The question is at which biaxial strain in the (110) plane the Drude plasma energy of OsO2 (rutile) reaches 3.447 eV, to within 0.020 eV. We answer it by calculation with PBEsol in the unnamed code. It is worth stating the constraint explicitly: the only settings available for runs are -4.5, -3, -1.5 and 0 %.

At −1.5 %, the starting point, the result is 3.569 eV.

We are too high, but one run does not show which direction lowers the value. A second run at −4.5 % gives 3.863 eV.

Treating the last two runs as lying on a straight line, the target falls at about −0.3 %. At 0 %, the nearest available setting, we find 3.445 eV.

The result is close enough to the target of 3.447 eV, and no further runs are needed.